# The mean nearest-neighbour distance of Nb5Si3 (P6_3/mcm) as a function of pressure

For Nb5Si3 (P6_3/mcm), the task is to locate the pressure that gives a mean nearest-neighbour distance of 2.5815 Å, with a tolerance of 0.0020 Å. The runs are done with PBE in VASP 6.6.1. Runs exist for 0, 2, 4, 6 and 8 GPa and for no other settings, so the question has to be answered on this grid.

The first run, at 0 GPa, gives 2.6137 Å. Our current result is too high. We know from physics that pressure usually brings the atoms closer together. This points to 2 GPa as the next setting, and the calculation gives 2.6054 Å.

Drawing a straight line through the last two results, we expect the target near 7.8 GPa. We run the closest available setting, 8 GPa, and obtain 2.5827 Å. This is within the tolerance of the target, so the search ends here.